**The biaxial strain in the (001) plane at which SiGeSn2O8 (Pmmm) reaches the wanted in-plane stress**

I looked for the biaxial strain in the (001) plane at which SiGeSn2O8 (Pmmm) has an in-plane stress of -5.698 GPa, within 0.600 GPa. The runs used rigid-ion Morse in LAMMPS. Keep in mind that the settings are limited to -1, -0.5, +0.5 and +1 %.

First I tried +0.5 %. The result was 2.823 GPa.

The value is too high. From physics, more stretching needs more tensile stress. So the next run uses -0.5 %. The result is -2.971 GPa.

From the last two runs, a linear estimate gives roughly -0.97 %. So I ran -1 %, the nearest setting. That gave -6.088 GPa.

This lies within the tolerance of the target. The search took three runs.